The aim is to find, among 10 films that contain sulfur, a crystal with an electron affinity of 4.007 eV, to within 0.100 eV. Each candidate is calculated in turn with PBE in CP2K 2026.2. The geometries come from an earlier relaxation with PBEsol.

I start from the band gaps of the candidates, which earlier calculations provide:

```
candidate	crystal structure	film	band gap (eV)
Cd5Te2SeS2(11-20)	R3m	6.5 Å	1.6
Cd4Te2SeS(010)	Cm	8.8 Å	1.5
KHS(010)	P2_1/m	7.3 Å	3.0
Sn3Se3S2O(110)	–	8 Å, O at the surface	0.6
BaCSNCl(010)	P2_1/m	6.9 Å	3.8
AlAuS3(010)	Cc	22.5 Å	0.3
Ag2GeS3(010)	Cmc2_1	3.5 Å	1.5
Pb4TeSe2S(110)	P4mm	15.4 Å	0.4
CsRbPt3S4(110)	Fmm2	5.5 Å	0.3
NaYSO(11-20)	P3m1	4.2 Å	2.7
```

Earlier results for films that contain sulfur show that those with a larger band gap mostly have a smaller electron affinity. I use this to guide the choice.

1. Starting with AlAuS3(010), I obtain 5.820 eV.
2. That is too high, so I turn to a crystal with a larger band gap: Cd5Te2SeS2(11-20), at 1.6 eV. It gives 3.724 eV.
3. Too low. I pick Cd4Te2SeS(010), with a smaller band gap of 1.5 eV, and get 4.017 eV.

That puts it within the tolerance of the target, so this is the crystal sought, found after three runs.